Calculations with r2SCAN in VASP are used to find the biaxial strain in the (001) plane at which the mean nearest-neighbour distance of ZrTi4N5 (Immm) comes to 2.144 Å, within 0.001 Å. Calculations can be carried out only at the following settings: -1, 0, +1 and +2 %.

A first run was made at 0 %, giving 2.125 Å.

The result so far is too low. Given that stretching a crystal usually moves its atoms apart, the appropriate next setting is +2 %, and the value obtained with it is 2.144 Å.

The tolerance is met, so the search is ended here.